For AlCoNi (P3m1), the biaxial strain in the (10-10) plane is changed until the maximum atomic spin moment comes to 1.13 μB, within 0.01 μB. Method: PBEsol. Program: GPAW 26.7.0. Runs are available only at -2.25, -1.5, -0.75 and 0 %.

First run: −1.5 %, giving 0.97 μB. The value is below the target. With one run the direction is not known, so the second run is at −2.25 %. Result: 0.90 μB.

A straight line through the two latest runs meets the target at about +0.21 %. At 0 %, the nearest setting, the run gives 1.13 μB. This meets the target. At 0 % the value is 1.13 μB. The search took three runs.

The runs above are collected in the following table, oldest first.

```
strain (%)  max. spin moment of an atom (μB)
−1.5                                    0.97
−2.25                                   0.90
0                                       1.13
```